Finding the strain along [1-100] under uniaxial stress at which Al2Se3 (P-3m1) reaches a target minimum direct gap

The minimum direct gap of Al2Se3 (P-3m1) should come to 1.10 eV, within 0.01 eV. Calculations in GPAW 26.7.0 with PBE+D3(BJ) show at which strain along [1-100] under uniaxial stress this happens. Runs are possible only at 0, +0.8, +1.6 and +2.4 %.

A run at +2.4 % opens the search with 1.02 eV.

The first run uses the setting at one end of the range and gives a value that is too low. Only settings on one side remain, so +0.8 % comes next. It gives 1.09 eV.

With this result inside the tolerance, the search ends. It takes two runs in all.